Control of uniaxial stress in GeSiC2 (P-6m2) by strain along [11-20] under uniaxial stress

This section searches for the strain along [11-20] under uniaxial stress that gives GeSiC2 (P-6m2) a uniaxial stress of -4.01 GPa, with a tolerance of 0.40 GPa. All runs use rev-vdW-DF2, as implemented in VASP. Calculations are available only at -1, -0.5, +0.5 and +1 %.

We start at +0.5 %, which gives 2.08 GPa. The value so far is too high. Since more stretching needs more tensile stress, the next setting is -0.5 %, which gives -2.12 GPa.

From a linear estimate through the last two points, the target lies at about -0.95 %. The run at the nearest available setting, -1 %, gives -4.27 GPa. The target value -4.01 GPa is reached within the tolerance, which ends the search.